This search looks among 9 films with (110) faces for an ionisation energy of 5.609 eV within 0.090 eV. Each candidate is calculated in turn with HSE06@PBE in GPAW 26.7.0. The crystal structures used here had been relaxed beforehand with PBEsol. Each candidate's band gap, taken from earlier calculations, appears in the following table.

```
candidate,crystal structure,film,band gap (eV)
MgS(110),rock salt,5.5 Å,1.77
InAlSb2(110),I-42d,4.5 Å,1.79
Li3Sb(110),Fm-3m,11.5 Å,1.40
LaSO(110),Cmce,5.4 Å,3.22
ZnSnP2(110),I-42d,6.0 Å,0.68
InSb(110),–,"12 Å, Sb at the surface",1.07
NaBr(110),rock salt,12.6 Å,4.81
GaInP2(110),I-42d,8.0 Å,1.94
Mg2BeSi3N6(110),–,"10 Å, Be at the surface",4.19
```

For films with (110) faces, earlier results indicate that ionisation energy is mostly higher where band gap is larger. The search uses this to pick candidates. A first calculation on InAlSb2(110) yields 5.253 eV. Too low. Next is GaInP2(110), whose band gap of 1.94 eV is larger, with a result of 5.685 eV. Here the result is within the tolerance around the target 5.609 eV, so this is the crystal sought.